**Matching a wanted volume per atom within crystals that contain aluminium**

To find which of 12 crystals that contain aluminium reaches a volume per atom of 26.3 Å³ within 0.6 Å³, the candidates are calculated in turn with PBEsol in VASP 6.6.1. The mean atomic mass of each candidate is already known and is listed below.

| candidate | structure | mean atomic mass (u) |
|---|---|---|
| Al2GaAs2N5 | R3m | 34 |
| Al3SbN2 | P3m1 | 38 |
| Al3In2N5 | R3m | 38 |
| AlRh3 | P6_3/mmc | 84 |
| SrMg2AlIn | I4mm | 56 |
| Al5GaN6 | P31m | 24 |
| YAl2GaO6 | Pm | 31 |
| AlIn3As3P | Amm2 | 78 |
| TaAl6W | P4/mmm | 66 |
| Al2GaAsP2 | Imm2 | 43 |
| YAl3Ga3InN8 | Pm | 38 |
| Al3GaAs3P | Pm | 51 |

In earlier results for crystals that contain aluminium, the volume per atom mostly rises with the mean atomic mass, so that a higher mean atomic mass goes with a larger volume per atom. The candidates are chosen accordingly.

1. The first candidate is Al5GaN6, with a calculated volume per atom of 10.6 Å³.
2. The last result falls short of the target, so AlIn3As3P is calculated next, with a higher mean atomic mass of 78 u. It gives 26.1 Å³.

That meets the target of 26.3 Å³ within the tolerance, and the search stops after two runs.